This search covers 12 crystals that contain nitrogen. The target is a band gap of 1.00 eV, within 0.10 eV. We run HSE03 in the unnamed code for one candidate at a time. Structure relaxation was a separate step. It used another method, r2SCAN. Below is the mean atomic mass of each candidate. These values are already known.

\begin{tabular}{lr}
\hline
candidate & mean atomic mass (u) \\
\hline
B5As2P2N (R3m) & 27.98 \\
Sc4InBN6 (P3m1) & 32.46 \\
AlGaAsN (P3m1) & 46.41 \\
Ga3AlN4 (Pm) & 36.52 \\
In2SbN (R3m) & 91.35 \\
CsSeN (Amm2) & 75.30 \\
CsNO (Amm2) & 54.31 \\
Sc3In2N5 (Immm) & 43.45 \\
Sc4GaN5 (Immm) & 31.96 \\
Li2HN (R3m) & 7.22 \\
Sc3AlN4 (Pm) & 27.23 \\
Ag2HN (R3m) & 57.69 \\
\hline
\end{tabular}

Earlier results for crystals that contain nitrogen show a pattern. Those with a higher mean atomic mass mostly have a smaller band gap. This guides our choice.

For Ag2HN, the first candidate, the band gap is 0.00 eV.

The value is below the target. So the next crystal should have a lower mean atomic mass. Sc3In2N5 has 43.45 u, and it gives 1.87 eV.

We draw a straight line through the last two results. It points to a mean atomic mass of about 50.08 u. The closest remaining crystal is AlGaAsN (46.41 u). Its result is 0.00 eV.

The target was 1.00 eV. Based on the results and the rule behind the search, the mean atomic mass of the wanted crystal should lie between 43.45 u and 46.41 u. No candidate left to try has a mean atomic mass there. The nearest value came from Sc3In2N5: 1.87 eV.